In this part we want to find which of 15 crystals that contain zirconium has a mean nearest-neighbour distance of 2.62 Å, within 0.03 Å. The mean nearest-neighbour distance is calculated for one candidate at a time with MACE-MPA-0 in MACE. Here is the mean atomic mass of each candidate, which is known before the search starts.

\begin{tabular}{lrr}
\hline
candidate & structure & mean atomic mass (u) \\
\hline
Zr2HfTiO8 & P2 & 44.7 \\
Mg4ZrSnO8 & F-43m & 31.1 \\
ZrSnPb2Se6 & Cm & 109.8 \\
K2ZrZnO4 & F-43m & 37.3 \\
Zr4CN3 & Cmmm & 52.4 \\
ZrVSi4 & P2 & 42.4 \\
Li4ZrHfO6 & C2 & 32.8 \\
Zr2Ir & I4/mcm & 124.9 \\
ZrSb2 & Fddd & 111.6 \\
Zr2N2O & Pnma & 45.3 \\
Ba3ZrTi2O9 & Cmmm & 49.5 \\
Zr3Sn3N8 & R3 & 53.0 \\
ZrTiSi2 & Pm & 48.8 \\
ZrHfN2 & P-3m1 & 74.4 \\
ZrTaC2 & Pmm2 & 74.0 \\
\hline
\end{tabular}

To pick candidates, we used a trend from earlier results for crystals that contain zirconium. There, a higher mean atomic mass mostly comes with a larger mean nearest-neighbour distance.

1. For Zr2HfTiO8, our first candidate, we get a mean nearest-neighbour distance of 2.03 Å.
2. The result is too low. ZrSnPb2Se6, with a mean atomic mass of 109.8 u, is a candidate with a higher mean atomic mass, and it gives 2.64 Å.

So this is the crystal we were looking for.